This entry seeks, among 10 crystals of four elements, one with a minimum direct gap of 1.55 eV, within 0.10 eV. The minimum direct gap is calculated for one candidate at a time with r2SCAN in VASP.

The table lists the formation energy for each candidate, known from earlier calculations.

\begin{tabular}{lrr}
\hline
candidate & structure & formation energy (eV/atom) \\
\hline
Na4ZnAsP & R3m & -0.534 \\
Ca3ZrHfO7 & I4mm & -3.465 \\
AlGa4In3N8 & Pm & -0.527 \\
MgHfAl2O6 & R32 & -3.314 \\
ZrSi2GeO8 & Pm & -2.718 \\
Si2SnPbO8 & Cmmm & -1.996 \\
Ba2TaBiO6 & Pmm2 & -2.685 \\
SiSn2PbO8 & P2 & -1.804 \\
YSc2AlN4 & Cmmm & -1.840 \\
Al2GaSbAs2 & I-4m2 & -0.412 \\
\hline
\end{tabular}

Among crystals of four elements, a higher formation energy has mostly gone with a smaller minimum direct gap in earlier results, and the search uses this to choose.

1. For Al2GaSbAs2, the first candidate, the calculation gives 1.38 eV.
2. The value is below the target. A candidate with a lower formation energy, Na4ZnAsP at -0.534 eV/atom, gives 1.31 eV.
3. With Na4ZnAsP, the result moves the wrong way, which shows that formation energy alone does not decide the outcome. With the result too low, SiSn2PbO8 is chosen for its lower formation energy of -1.804 eV/atom. It returns 1.52 eV.

This is the crystal the search was looking for, found after three runs.